# V6CN5 (P2/m): reaching a target volume per atom by varying the biaxial strain in the (001) plane

This search concerns V6CN5 (P2/m). We want its volume per atom to come to 8.642 Å³, within 0.020 Å³, by choosing the biaxial strain in the (001) plane. Each setting is calculated with r2SCAN in VASP. Settings in between cannot be run. The allowed settings are -1, 0, +1 and +2 %.

We begin with -1 %. This gives 8.602 Å³.
The last result was too low. The next step follows from the fact that stretching a crystal usually gives it more volume. We therefore try +1 %. The run gives 8.813 Å³.
One result at -1 % and one at +1 % enclose the target. The next setting, 0 %, lies between them. It gives 8.707 Å³.
The settings -1 % and 0 % sit next to each other, and 8.642 Å³ lies between their results. The tolerance is not met by either. The nearest result is 8.602 Å³, from -1 %. A straight line through both results crosses 8.642 Å³ at about -0.6 %.